The aim was a lattice parameter c of 8.1288 Å for CuAg5As2S8 (C2), with a tolerance of 0.0030 Å, reached by varying the pressure. All runs were done in SevenNet 0.13.0 at the SevenNet-0 level. Runs were available for 0, 0.5, 1, 1.5 and 2 GPa, and only for these.

The first run, at 0 GPa, gave 8.1795 Å. The result up to this point was too high, and pressure usually shortens the lattice parameters. The search accordingly moved to 1 GPa, where the value was 8.1484 Å. The straight line through the last two points crossed the target at about 1.63 GPa. At 1.5 GPa, the nearest setting, the result was 8.1359 Å. A straight line through the last two runs reached the target at about 1.78 GPa. The nearest available setting was 2 GPa, which gave 8.1288 Å. With this the target of 8.1288 Å was met within the tolerance, and the search stopped.